**Selecting one of the films with (010) faces by its electron affinity**

We want a crystal among 8 films with (010) faces whose electron affinity is 4.274 eV to within 0.070 eV. Each candidate is calculated separately with vdW-DF2 in SIESTA 5.4.2. The crystal structures had been relaxed with PBEsol before these calculations.

Earlier calculations give the band gap of each candidate:

\begin{tabular}{lrrr}
\hline
candidate & crystal structure & film & band gap (eV) \\
\hline
NaLiY2Se4(010) & C2/m & 6.1 Å & 1.136 \\
GaInN2(010) & Cm & 5.0 Å & 0.557 \\
Pb2O3(010) & Cmcm & 22.2 Å & 1.046 \\
KIO3(010) & P2\_1/m & 6.4 Å & 3.826 \\
PdSeS(010) & P2\_1/c & 5.7 Å & 0.575 \\
CaCdS2O8(010) & Amm2 & 10.4 Å & 3.579 \\
YTaO4(010) & P2/c & 16.3 Å & 4.069 \\
Ge3Sn(010) & P2\_1/m & 6.2 Å, H-capped & 1.604 \\
\hline
\end{tabular}

In earlier results on films with (010) faces, the electron affinity was mostly smaller for those with a larger band gap. This trend guides the choice.

1. We begin with PdSeS(010). Its electron affinity comes out as 4.916 eV.
2. The result lies above the target. A crystal with a larger band gap comes next, Ge3Sn(010) (1.604 eV), and gives 3.676 eV.
3. A straight line through the last two results puts the target at a band gap of about 1.108 eV. Of the remaining candidates, NaLiY2Se4(010) comes nearest (1.136 eV) and gives 3.243 eV.
4. The rule of thumb fails for NaLiY2Se4(010), whose result is further from the target. Since the band gap does not tell the whole story, the search continues. Since the value falls short of the target, we pick Pb2O3(010), with a smaller band gap of 1.046 eV. Its result is 4.292 eV.

This is the crystal the search was looking for. It took four runs.